### Finding a crystal with a given elastic constant C33 among crystals of three elements

Which of 11 crystals of three elements has an elastic constant C33 of 318 GPa, within 20 GPa? We calculate the elastic constant C33 for one candidate at a time, with PET-MAD-S 1.6 in UPET 0.3.1. Earlier calculations give the mean nearest-neighbour distance of each candidate. The table lists them.

| candidate | structure | mean nearest-neighbour distance (Å) |
|---|---|---|
| Si6SnC | R3m | 2.160 |
| Ga2TeS2 | I4_1md | 2.352 |
| SiGeC6 | P-4m2 | 1.705 |
| HfAgGe | I4/mmm | 2.707 |
| Al5As3P2 | R3m | 2.407 |
| Si2Ge7Sn | R3m | 2.457 |
| TiGeC2 | P6_3mc | 1.985 |
| TiNbB | P3m1 | 2.228 |
| Mg4TeSe3 | P3m1 | 2.602 |
| HfTi3C4 | P4/mmm | 2.161 |
| YSc2N3 | I4/mmm | 2.211 |

Earlier data on crystals of three elements show a trend. Those with a larger mean nearest-neighbour distance mostly have a lower elastic constant C33. We let this trend guide the search.

Candidate one is Al5As3P2. The calculation gives 146 GPa.

Too low. Si6SnC has a smaller mean nearest-neighbour distance, 2.160 Å. Its result is 187 GPa.

The result lies below the target. The next candidate needs a smaller mean nearest-neighbour distance. We take TiGeC2 (1.985 Å) and get 246 GPa.

A straight line through the last two results puts the target at a mean nearest-neighbour distance of about 1.771 Å. SiGeC6 comes nearest among those left, with 1.705 Å. It gives 679 GPa.

Compare the remaining candidates with the range from 1.705 Å to 1.985 Å. The results so far and the search rule put the wanted mean nearest-neighbour distance inside this range. No untried candidate lies inside it. The search therefore ends without a result. Of the crystals computed, TiGeC2 gives the closest value, 246 GPa.